### A crystal with a chosen band gap from among crystals of space group Pm

The question here is which of 9 crystals of space group Pm has a band gap of 0.60 eV, within 0.02 eV. The band gap is calculated with rSCAN in GPAW, for one candidate at a time. Before these calculations were made, the structures had been relaxed with a different method, rev-vdW-DF2. The table below lists the mean atomic mass, already known, for each of the candidates.

| candidate | mean atomic mass (u) |
|---|---|
| Ge4TeSeS2 | 70.15 |
| Ge7SnSe5S3 | 69.88 |
| Ge4Te2SeS | 82.09 |
| Ge7SnTe3Se5 | 87.80 |
| Sn4Te2SeS | 105.13 |
| Ge7SnTe2Se5S | 81.83 |
| Sn4Se3S | 92.98 |
| W2Mo2Te7Se | 127.65 |
| Ge3SnSe4 | 81.56 |

Earlier results for crystals of space group Pm show that those with a higher mean atomic mass mostly have a smaller band gap. This guides the choice among the candidates.

The first candidate is Ge4Te2SeS, whose band gap comes out as 0.41 eV. This is too low, so a crystal with a lower mean atomic mass comes next: Ge7SnSe5S3, whose mean atomic mass is 69.88 u. It gives 0.94 eV. A linear estimate through the last two points gives a mean atomic mass of about 77.71 u for the target. The remaining candidate closest to this is Ge3SnSe4, with 81.56 u, and the calculation gives 0.74 eV. The value is above the target, and the next candidate is therefore Ge7SnTe2Se5S, whose mean atomic mass of 81.83 u is higher. Its result is 0.66 eV. With the value of 0.66 eV for Ge7SnTe2Se5S as the nearest result, the search has reached its end. What has been computed so far, read together with the rule that shaped the search, requires a mean atomic mass between 81.83 u and 82.09 u. Among the candidates still untried, none has a mean atomic mass in that range.